Here we search among 15 crystals of space group P3m1 for one with a band gap of 0.729 eV, within 0.100 eV. Each candidate is calculated in turn with HSE06@PBE in GPAW 26.7.0. Before these calculations, the structures were relaxed with a different method, r2SCAN.

For every candidate we already know the mean atomic mass, given in the following table.

| candidate | mean atomic mass (u) |
|---|---|
| Zn3Cd3TeS5 | 68 |
| Si5SnC6 | 28 |
| Ga5InN6 | 46 |
| Zn2Pb2SeS3 | 90 |
| CsMgBiH6 | 41 |
| Si3Ge2Sn | 58 |
| Mg3Zn3SeS5 | 42 |
| Cd4Te2SeS | 102 |
| SiSn | 73 |
| Zn3Be2HgS6 | 51 |
| Al2Ga4As3P3 | 54 |
| MgInBiH6 | 39 |
| Mg3CdTeS3 | 51 |
| Ga3AlN4 | 37 |
| LuYO3 | 62 |

Previous results for crystals of space group P3m1 point to a simple trend, in which those with a higher mean atomic mass mostly have a smaller band gap. The choice of candidates follows this trend. LuYO3 goes first, with a band gap of 5.960 eV. That is too high, so next comes a crystal with a higher mean atomic mass: Zn2Pb2SeS3, whose mean atomic mass is 90 u. It gives 1.331 eV. Drawing a straight line through the last two points, we expect the target at a mean atomic mass of roughly 94 u. Cd4Te2SeS, with 102 u, is nearest among those left. Its result is 0.814 eV. With this result inside the tolerance, the search has found its crystal after three runs.